## Target isotopically pure lattice thermal conductivity at 300 K of LiBeAs (P4/nmm): search over the biaxial strain in the (100) plane

The aim is to find the biaxial strain in the (100) plane at which the isotopically pure lattice thermal conductivity at 300 K of LiBeAs (P4/nmm) reaches 12.50 W/(m K) within 0.50 W/(m K). Each run uses PBEsol in VASP 6.6.1. Only the settings -3, -1.5, 0, +1.5 and +3 % are available for calculation.

A first calculation at 0 % gives 9.99 W/(m K).

This is below the target. Since one run gives no direction, a second is made at +3 %. The result is 6.01 W/(m K).

A linear estimate from the last two runs places the target near −1.9 %. The run at −1.5 %, the nearest available setting, gives 12.33 W/(m K).

The target is met at −1.5 %, with 12.33 W/(m K). In total, three runs were made.